## Screening of crystals of two elements by Debye temperature

Target for this search: a Debye temperature of 510.9 K, within 20.0 K, among 13 crystals of two elements. The candidates are calculated one by one with SevenNet-0 in SevenNet. The table below lists the mean nearest-neighbour distance of the candidates, taken from previous calculations.

<table>
<tr><th>candidate</th><th>mean nearest-neighbour distance (Å)</th></tr>
<tr><td>GaRu3 (Cu3Au type)</td><td>2.703</td></tr>
<tr><td>Al3Ni (Cu3Au type)</td><td>2.716</td></tr>
<tr><td>Ge3C5 (P-43m)</td><td>1.756</td></tr>
<tr><td>Be2Ge (antifluorite)</td><td>2.357</td></tr>
<tr><td>Ga2O3 (R-3)</td><td>1.935</td></tr>
<tr><td>MoB2 (P6/mmm)</td><td>1.975</td></tr>
<tr><td>Al3Cu5 (P2/m)</td><td>2.566</td></tr>
<tr><td>CoW7 (C2/m)</td><td>2.662</td></tr>
<tr><td>SiO2 (P3_121)</td><td>1.626</td></tr>
<tr><td>Al2O3 (R-3)</td><td>1.859</td></tr>
<tr><td>ThRh3 (Cu3Au type)</td><td>2.927</td></tr>
<tr><td>IrO2 (Pa-3)</td><td>2.019</td></tr>
<tr><td>Si7Ge3 (Cm)</td><td>2.382</td></tr>
</table>

Previous results for crystals of two elements point to an opposing tendency, namely that a larger mean nearest-neighbour distance mostly accompanies a lower Debye temperature. This informs the choice. The search began with SiO2. Its Debye temperature came out as 570.3 K. Too high. Following the rule of thumb, Ge3C5 was chosen next for its larger mean nearest-neighbour distance of 1.756 Å, and it gave 717.7 K. The result for Ge3C5 moved away from the target, contrary to the rule of thumb. The mean nearest-neighbour distance is evidently not the sole factor. The search continues. As the value is too high, the search moved to a larger mean nearest-neighbour distance, choosing IrO2 (2.019 Å). The calculation gave 434.3 K. A linear estimate from the last two results placed the target at a mean nearest-neighbour distance of about 1.948 Å. The nearest candidate left was Ga2O3 (1.935 Å), which gave 524.9 K. This identifies the crystal in question, and no further candidates were examined.